### Search for a target maximum gap near the Fermi level among point defects in crystals that contain gallium

Among 13 point defects in crystals that contain gallium, one is sought whose maximum gap near the Fermi level equals 1.406 eV within 0.070 eV. Each candidate is calculated in turn with r2SCAN in VASP 6.6.1.

Values of the distance to the site's neighbours for the candidates are known from earlier calculations and are collected below.

```
candidate    crystal structure                      defect  mean distance to neighbours (Å)
AlGa5As4P2                Pmm2  Si-doped, cell of 24 atoms                           2.3396
Al3GaIn2Sb6                 Cm                    8.33% Te                           2.8673
GaPbBO4                   Pnma  Ge-doped, cell of 28 atoms                           1.9171
GaN                zinc blende   O-doped, cell of 32 atoms                           2.0307
ScGaN2                    P3m1  Sn-doped, cell of 36 atoms                           2.1480
Ga3InP4                   Amm2  Cd-doped, cell of 32 atoms                           2.4944
GaSb               zinc blende  Te-doped, cell of 32 atoms                           2.7642
GaInN2                    P3m1  Sn-doped, cell of 36 atoms                           2.0686
GaInAs2                  P-4m2  Cd-doped, cell of 32 atoms                           2.6280
AlGa3P4                  P-4m2  Si-doped, cell of 32 atoms                           2.3941
Al2GaAs3                  P3m1  Si-doped, cell of 24 atoms                           2.4191
Ga3AlN4                   P3m1                     12.5% C                           2.0004
Ga3AlAs4                    Cm                    12.5% Se                           2.5574
```

The choice is guided by earlier results for point defects in crystals that contain gallium, in which a larger distance to the site's neighbours was mostly accompanied by a smaller maximum gap near the Fermi level.

The calculation for Si-doped AlGa3P4, the first candidate, gives 1.488 eV. The value exceeds the target. The next choice is Si-doped Al2GaAs3, which has a larger distance to the site's neighbours of 2.4191 Å, and the calculation gives 1.365 eV. This is close enough to the target of 1.406 eV, and the search among the crystals ends here.